Which of the films with (10-10) faces has the wanted surface energy

Problem: which of 10 films with (10-10) faces has a surface energy of 0.727 J/m², within 0.030 J/m²? I calculate the surface energy with PET-OMat-S+D3(BJ) in UPET, one candidate at a time. The table below shows the mean nearest-neighbour distance for every candidate, taken from earlier calculations.

```json
[
  {"candidate": "ZnS(10-10)", "crystal structure": "wurtzite", "film": "10.0 Å", "mean nearest-neighbour distance (Å)": 2.2800},
  {"candidate": "ZnO(10-10)", "crystal structure": "wurtzite", "film": "11.2 Å", "mean nearest-neighbour distance (Å)": 1.9370},
  {"candidate": "AlGa2In3N6(10-10)", "crystal structure": "P31m", "film": "5.1 Å", "mean nearest-neighbour distance (Å)": 1.9371},
  {"candidate": "GaSb(10-10)", "crystal structure": "wurtzite", "film": "3.8 Å", "mean nearest-neighbour distance (Å)": 2.6405},
  {"candidate": "HfSiC2(10-10)", "crystal structure": "P6_3mc", "film": "11.7 Å", "mean nearest-neighbour distance (Å)": 1.9219},
  {"candidate": "GaAs(10-10)", "crystal structure": "wurtzite", "film": "10.4 Å", "mean nearest-neighbour distance (Å)": 2.4349},
  {"candidate": "InN(10-10)", "crystal structure": "wurtzite", "film": "6.2 Å", "mean nearest-neighbour distance (Å)": 2.0868},
  {"candidate": "BaNaBi(10-10)", "crystal structure": "P-62m", "film": "22.3 Å", "mean nearest-neighbour distance (Å)": 3.3649},
  {"candidate": "AlAs(10-10)", "crystal structure": "wurtzite", "film": "10.4 Å", "mean nearest-neighbour distance (Å)": 2.4241},
  {"candidate": "NaLaTe2(10-10)", "crystal structure": "R-3m", "film": "7.9 Å", "mean nearest-neighbour distance (Å)": 3.0617}
]
```

In earlier results for films with (10-10) faces, the surface energy is mostly lower when the mean nearest-neighbour distance is larger. This tells me which candidate to try. I start with BaNaBi(10-10), whose surface energy comes out as 0.613 J/m². Since that falls short, I pick GaSb(10-10), with the smaller mean nearest-neighbour distance of 2.6405 Å. Its result is 0.537 J/m². The result for GaSb(10-10) moved away from the target, against the rule of thumb. So the mean nearest-neighbour distance is not all that counts, and I continue the search. Since that falls short, I pick AlAs(10-10), with the smaller mean nearest-neighbour distance of 2.4241 Å. Its result is 0.869 J/m². The straight line through the last two results crosses the target at a mean nearest-neighbour distance of about 2.5167 Å. I therefore calculate GaAs(10-10) (2.4349 Å), which gives 0.715 J/m². This crystal is the answer, and I need no further candidates.